The task is to find the share of Ag replaced by Sb at which Ag (fcc) has a density of 8.3 g/cm³. A deviation of 0.1 g/cm³ is allowed. Each run is a calculation with PBE, done in the unnamed plane-wave code. The runs can be done at 0, 25, 50, 75 and 100 %. No other settings are possible.

Start with 0 %. The calculation returns 10.0 g/cm³. Since the first run sits at the end of the range and gives a value that is too high, only one direction is open. We try 25 %. This gives 9.3 g/cm³. The last two runs define a straight line. On it, the target lies at roughly 61 %. The closest setting we can use is 50 %, which gives 8.3 g/cm³. The target of 8.3 g/cm³ is reached within the tolerance. The search ends after three runs.

We now collect the runs in one table. They appear in the order in which they were made.

| share replaced (%) | density (g/cm³) |
|---|---|
| 0 | 10.0 |
| 25 | 9.3 |
| 50 | 8.3 |